### Finding a crystal with a given density among crystals of space group Cm that contain phosphorus

Here is the question. Which of these 10 crystals of space group Cm that contain phosphorus has a density of 4.75 g/cm³, within 0.08 g/cm³? We calculate the density one candidate at a time, with PET-OMat-S in UPET.

Before any run, we have the mean atomic mass of each candidate. It is listed below.

```
candidate    mean atomic mass (u)
Al2SbAs2P                      59
AlIn4As4P                      82
Al3BP4                         27
Al3Ga2In3P8                    51
In4AsP3                        78
In8SbP7                        79
GaIn4As4P                      86
Al3AsP2                        36
Al2Ga2AsP3                     45
GaIn3P4                        67
```

Among crystals of space group Cm that contain phosphorus, earlier results link the two properties. A higher mean atomic mass mostly comes with a higher density. That guides the next choice.

First up is Al3AsP2, which gives 2.78 g/cm³. Too low. We move to In8SbP7, whose mean atomic mass is higher at 79 u. That gives 4.73 g/cm³. That is close enough to the target. This crystal is the one, and it took two runs to find.